Lattice parameter c of Ti4FeS8 (C2/m) tuned by pressure

The question was at which pressure the lattice parameter c of Ti4FeS8 (C2/m) came to 7.94 Å, within 0.01 Å. This was answered by r2SCAN calculations in VASP. We could run the calculations at 0, 2.5, 5 and 10 GPa, and at no other settings.

The first run, at 0 GPa, gave 8.02 Å.

Since the value was too high and pressure usually shortens the lattice parameters, the setting was moved to 2.5 GPa. That run gave 7.94 Å. This result was close enough to the target of 7.94 Å, within the tolerance, and the search was finished.